Here we search 13 cadmium vacancies in crystals that contain sulfur for a defect formation energy of 3.94 eV, to within 0.05 eV. Each candidate is calculated in turn with PBEsol, using VASP.

For every candidate, earlier calculations provide the outward shift of the neighbours, listed below.

```
candidate,crystal structure,defect,mean outward shift of neighbours (Å)
Cd3SeS2,P3m1,"Cd vacancy (next to 3 S and 1 Se), cell of 23 atoms",-0.13
Cd6Te3Se2S,P3m1,"Cd vacancy (site 2 of 6), cell of 35 atoms",-0.17
Be3CdSe3S,R3m,"Cd vacancy, cell of 31 atoms",-0.24
CdS,zinc blende,"Cd vacancy, cell of 31 atoms",-0.14
Cd3TeSeS,P3m1,"Cd vacancy (next to 3 S and 1 Se), cell of 23 atoms",-0.06
Cd3Se2S,P3m1,"Cd vacancy (site 3 of 6), cell of 35 atoms",-0.02
ZnCd6S7,Cm,"Cd vacancy (site 4 of 6), cell of 27 atoms",-0.12
Cd2TeS,R3m,"Cd vacancy (next to 1 S and 3 Te), cell of 27 atoms",-0.38
Cd4Hg2Se3S3,Cm,"Cd vacancy (site 4 of 4), cell of 23 atoms",-0.20
Cd6Se5S,P3m1,"Cd vacancy (site 6 of 6), cell of 35 atoms",-0.25
Cd6SeS5,Cm,"Cd vacancy (site 3 of 6), cell of 23 atoms",-0.11
Zn2Cd2SeS3,P3m1,"Cd vacancy (site 2 of 2), cell of 31 atoms",-0.16
CdZnS2,R3m,"Cd vacancy, cell of 27 atoms",-0.23
```

Among cadmium vacancies in crystals that contain sulfur, a larger outward shift of the neighbours has mostly gone with a higher defect formation energy in earlier results. That is used here to pick candidates. For the first candidate, the Cd vacancy in Cd3TeSeS, the calculated defect formation energy is 3.00 eV. Below target. Next is the Cd vacancy in Cd3Se2S, chosen for its larger outward shift of the neighbours (-0.02 Å), and it gives 3.89 eV. That matches 3.94 eV closely enough, so this crystal is the one.